**Matching a required effective electron mass within crystals of three elements**

This section searches 12 crystals of three elements for an effective electron mass of 0.337 mₑ ± 0.020 mₑ. Calculations use optB88-vdW in CP2K, one candidate at a time.

Earlier calculations give the following minimum direct gap for each candidate.

| candidate | structure | minimum direct gap (eV) |
|---|---|---|
| As2Te2Se | R-3m | 0.46 |
| ScPS4 | I-4 | 1.60 |
| Si2GeO6 | C222 | 4.54 |
| AlB7P8 | Pmm2 | 0.66 |
| W2TeSe3 | P3m1 | 0.97 |
| Lu2Si2O7 | C2/m | 4.78 |
| Sn2AsF | Pmn2_1 | 0.94 |
| MgZnSe2 | P-4m2 | 1.57 |
| Al2SeS | P6_3mc | 2.25 |
| Ca5ZnO6 | P-6m2 | 2.40 |
| SrGeCl4 | P4/nmm | 3.31 |
| AlB7As8 | Pmm2 | 0.59 |

Earlier results for crystals of three elements show that those with a larger minimum direct gap mostly have a larger effective electron mass. This guides the choice of candidates. Candidate 1: ScPS4, result 2.388 mₑ. Too high. Next candidate with a smaller minimum direct gap: As2Te2Se (0.46 eV), result 0.083 mₑ. Linear estimate from the last two results: minimum direct gap ≈ 0.59 eV. Nearest remaining candidate: AlB7As8 (0.59 eV), result 0.344 mₑ. The crystal sought has been found, after three runs.